**Reaching a chosen lattice parameter a in HgPbSe2 (R-3m) by adjusting the pressure**

This work finds, by MACE-MPA-0 calculations with MACE 0.3.16, the pressure for which the lattice parameter a of HgPbSe2 (R-3m) equals 4.245 Å to within 0.006 Å. Within this study, simulations are restricted to 0, 1.5, 3 and 6 GPa.

At 3 GPa, the initial calculation yields 4.171 Å.
The value so far is too low. Since pressure usually shortens the lattice parameters, the next run uses 0 GPa and gives 4.244 Å.
Since this matches the target of 4.245 Å within the tolerance, no further runs are needed.